### Search over strain along [010] under uniaxial stress for a chosen transverse strain in GeSnO4 (Cmmm)

Aim: find the strain along [010] under uniaxial stress at which GeSnO4 (Cmmm) has a transverse strain of -0.097 %, within 0.010 %. Calculations with PBE in CP2K 2026.2. The calculations can be done at -1.5, -0.75, +0.75 and +1.5 % and at no other settings.

Starting at +0.75 %, the result is -0.048 %.

The value is too high. A crystal that is stretched in one direction usually shrinks across it, so the search moves to +1.5 %, which gives -0.091 %. The target was -0.097 %, and this result is within tolerance. Done.